### Screening crystals of four elements for a target minimum direct gap

The question is which of 12 crystals of four elements reaches a minimum direct gap of 2.08 eV within 0.20 eV. Calculations with HSE06@PBE in GPAW address one candidate at a time. Geometry relaxation was done separately, with PBE. The mean atomic mass of each candidate is already known:

| candidate | mean atomic mass (u) |
|---|---|
| Mg2Cd3TeSe4 (Cm) | 83 |
| AlIn3Cd2O8 (R-3m) | 52 |
| AlGa3As2P2 (Pmm2) | 56 |
| Li3LaSeC (P3m1) | 42 |
| AlIn3As2P2 (Pmm2) | 73 |
| Zn2Hg2SeS3 (Pmm2) | 88 |
| AlGa2B3N6 (P3m1) | 24 |
| MgHfAl2O6 (Imm2) | 35 |
| Mg3Zn4CdSe8 (Pm) | 67 |
| K3CO3F (R-3c) | 25 |
| Al3Ga3As4P2 (Cm) | 54 |
| Ba2H3S6N (P-62m) | 40 |

The choice relies on earlier results for crystals of four elements: where the mean atomic mass is higher, the minimum direct gap is mostly smaller.

First candidate: AlIn3As2P2. Its minimum direct gap is 1.00 eV.

Below target. AlGa3As2P2, whose mean atomic mass is lower at 56 u, gives 1.87 eV.

From a straight line through the last two points, the target corresponds to a mean atomic mass of about 52 u. AlIn3Cd2O8, at 52 u, comes nearest among those left and yields 2.47 eV.

Linear estimate: target at mean atomic mass ≈ 55 u. The closest remaining candidate, Al3Ga3As4P2 at 54 u, gives 2.09 eV.

This is the crystal that was sought. The search ends.